This search looks for the biaxial strain in the (001) plane at which the volume per atom of HfTiN2 (Pmmn) comes to 10.67 Å³, to within 0.02 Å³. PBE calculations, run in VASP. Only -1.5, -0.75, 0, +0.75 and +1.5 % are open for calculation.

Starting at 0 %: 10.74 Å³. As stretching a crystal usually gives it more volume, a value that is too high calls for a step toward −1.5 %. That run gives 10.52 Å³.

Straight-line estimate: −0.48 %. Next run at −0.75 %, the nearest available, returns 10.63 Å³. The search ends without a match. The target of 10.67 Å³ falls between the results for −0.75 % and 0 %, two neighbouring settings, and both miss the tolerance. −0.75 % comes closest, with 10.63 Å³. Linear interpolation puts the target near −0.48 %.